### Selection of a crystal by elastic constant C11 from crystals that contain titanium

The aim was to find which of 10 crystals that contain titanium had an elastic constant C11 of 121 GPa, within 10 GPa. The elastic constant C11 was calculated with SevenNet-l3i5 in SevenNet, one candidate at a time. The following table gives the mean nearest-neighbour distance of the candidates, as found in earlier calculations.

| candidate | structure | mean nearest-neighbour distance (Å) |
|---|---|---|
| TiAlN2 | P-4m2 | 1.936 |
| Ti2CdGeO6 | R3 | 1.964 |
| TiMo3CN3 | P3m1 | 2.165 |
| MgTiGaIr | F-43m | 2.690 |
| HfTi4NbN6 | P3m1 | 2.152 |
| Ca2Ti2O5 | P4/mmm | 2.106 |
| LiTi2SbS6 | R3 | 2.451 |
| TiSi2GeSn2C2 | P3m1 | 2.204 |
| TiCo6Si6 | P6/mmm | 2.352 |
| TiNiSi2 | P4/mmm | 2.580 |

Since earlier results for crystals that contain titanium had mostly paired a larger mean nearest-neighbour distance with a lower elastic constant C11, this relation was used to pick the next candidate.

The first candidate, TiMo3CN3, gave an elastic constant C11 of 452 GPa.

The result exceeded the target, and MgTiGaIr, whose mean nearest-neighbour distance was 2.690 Å, was chosen for its larger mean nearest-neighbour distance. It gave 124 GPa.

The result matched the target of 121 GPa within the tolerance, so this crystal was the one sought.